For AgBiNCl (R3m), the pressure is to be found at which the lattice parameter c equals 20.331 Å within 0.010 Å. To this end, a series of calculations is performed in VASP 6.6.1 with rev-vdW-DF2. Runs were possible at 0, 0.5, 1, 1.5 and 2 GPa only, and the discussion below is confined to these settings.

The search begins at 0 GPa, where the result is 20.508 Å. At 1 GPa, the calculation gives 20.393 Å. This setting was selected because the preceding value was too high and because pressure usually shortens the lattice parameters. From the last two runs, a linear estimate gives about 1.54 GPa. Of the available settings, 1.5 GPa lies closest, and it yields 20.338 Å. This is sufficiently close to the target value of 20.331 Å, and the search ends here.

All calculations discussed in this section are summarised below in chronological order.

```
pressure (GPa)   c (Å)
0               20.508
1               20.393
1.5             20.338
```